A formation energy target and a screen of crystals that contain barium

Among 11 crystals that contain barium, which one reaches a formation energy of -2.9809 eV/atom, within 0.0800 eV/atom? Candidates are calculated one by one with SevenNet-l3i5 in SevenNet. From earlier calculations, the volume per atom of each candidate is already known:

```
candidate,structure,volume per atom (Å³)
BaSrZrTiO6,Pmm2,14.08
BaBiO3,C2/m,17.23
BaSnO3,cubic perovskite,14.69
BaCaZr2O6,Cmmm,14.66
BaSrIN,R3m,30.29
BaLaAgTeO6,F-43m,14.99
BaAg2GeSe3S,Cm,27.02
Ba2Bi2O5,P2_1/c,19.97
Ba2ScNbO6,P4/mmm,14.57
BaSrNF,R3m,21.53
BaCaTi2O6,Amm2,12.70
```

For crystals that contain barium, earlier results suggest that a larger volume per atom usually comes with a higher formation energy, so the choice follows that trend. For Ba2Bi2O5, the first candidate, the calculation gives -1.9120 eV/atom. With the last result too high, BaCaTi2O6 follows (volume per atom 12.70 Å³, which is smaller), and it gives -3.0911 eV/atom. A straight line through the last two results puts the target at a volume per atom of about 13.38 Å³. Of those left, BaSrZrTiO6 comes nearest (14.08 Å³), and it gives -3.1614 eV/atom. Here BaSrZrTiO6 breaks the rule of thumb, moving away from the target, so more than volume per atom matters. Since the result is below the target, I picked BaLaAgTeO6, with a larger volume per atom of 14.99 Å³, and got -1.7969 eV/atom. That is too high, so a crystal with a smaller volume per atom comes next: Ba2ScNbO6, whose volume per atom is 14.57 Å³. It gives -3.0182 eV/atom. It falls within the tolerance, so the crystal has been found.